**On finding a specified minimum direct gap among crystals that contain zinc**

The target is a minimum direct gap of 1.14 eV, with a tolerance of 0.10 eV, and the candidates are 11 crystals that contain zinc. Their minimum direct gap is calculated individually with LDA in ABINIT 10.8.3. The crystal structures had previously been relaxed with PBEsol. The candidates are listed below with their mean atomic mass, which is known beforehand.

```
candidate             mean atomic mass (u)
Mg2ZnO3 (P-3m1)                         27
ZnAl2Se4 (I-4)                          62
HfZn2SnO6 (R3)                          52
ZnCdTeSe (P3m1)                         96
LiZnP (half-Heusler)                    34
Zn3Se2S (P3m1)                          64
ZnAlInO4 (R3m)                          39
MgZnO2 (P-4m2)                          30
NaZnP (half-Heusler)                    40
ZnPbO2 (P4/nmm)                         76
LiZnPS4 (I-4)                           33
```

In earlier results for crystals that contain zinc, the mean atomic mass and the minimum direct gap mostly move in opposite directions, a higher mean atomic mass corresponding to a smaller minimum direct gap. This trend directs the search.

1. The first calculation, for HfZn2SnO6, yields a minimum direct gap of 2.69 eV.
2. The value lies above the target. Choosing a higher mean atomic mass, the next candidate is ZnCdTeSe at 96 u, giving 0.52 eV.
3. A linear estimate from the last two results puts the target near a mean atomic mass of 83 u. The closest remaining candidate is ZnPbO2, with 76 u, which yields 1.10 eV.

Since this crystal matches the target of 1.14 eV, the search concludes with it.